The goal is a lattice parameter b of 9.7999 Å for V3GeN (Cmcm), give or take 0.0100 Å. The question is what pressure gets there. We use PET-MAD-S 1.6 calculations in UPET to find out. Runs were possible at a fixed set of settings only. These were 0, 2.5, 5, 7.5 and 10 GPa.

A first calculation at 0 GPa gives 9.9691 Å.

The search tries 2.5 GPa next and gets 9.9053 Å. The reason for this choice is simple. The value was too high, and pressure usually shortens the lattice parameters.

A linear estimate from the last two results points to about 6.6 GPa. We run the closest setting, 7.5 GPa, and get 9.7950 Å.

That meets the target of 9.7999 Å, so the search is over.